We ask at which pressure the lattice parameter a of MgZnSe2 (R3m) reaches 3.993 Å, within 0.006 Å, and answer this with calculations using PBEsol in SIESTA 5.4.2. Only the settings 0, 1.5, 3, 4.5 and 6 GPa enter the calculations, so the answer must come from among them.

The first run, at 0 GPa, gives 4.123 Å. The search now has a value that is too high. Because pressure usually shortens the lattice parameters, it turns to 3 GPa, and this run produces 4.053 Å. From the last two runs, a linear estimate gives about 5.6 GPa. The nearest setting we can use is 6 GPa, which yields 3.997 Å. This is within the tolerance of the target value, so the search ends.